**Share of Si replaced by Ge and the lattice parameter a of Si (diamond)**

We seek the share of Si replaced by Ge for which the calculated lattice parameter a of Si (diamond) equals 5.59 Å within 0.01 Å. All runs use LDA in CP2K. Runs can be carried out at 0, 12.5, 62.5, 87.5 and 100 %, and at no other setting.

At 87.5 %, the starting point, the result is 5.56 Å.

The value is below the target. Since a single point gives no direction, a second run follows at 100 %. It gives 5.59 Å. This meets the target of 5.59 Å within the tolerance. The search is complete.